The question was at which pressure the band gap of BiFeO3 (R3c) reached 1.755 eV, within 0.008 eV. It was answered with SCAN calculations in VASP. Before these calculations, all structures had been relaxed with r2SCAN. Runs were available for 0, 2, 4 and 8 GPa, and only for these.

The search began at 8 GPa, which gave 1.667 eV. The value from the first run was too low. That run had used an extreme setting, so all remaining settings lay on one side of it, and 4 GPa came next, giving 1.735 eV.

A straight line through the last two runs reached the target at about 2.8 GPa. The nearest available setting was 2 GPa, which gave 1.773 eV. Between the neighbouring settings 2 GPa and 4 GPa, the results bracketed the target of 1.755 eV, yet neither lay within the tolerance. The nearer of the two was 2 GPa, at 1.773 eV. Interpolating in a straight line gave about 2.9 GPa for the target.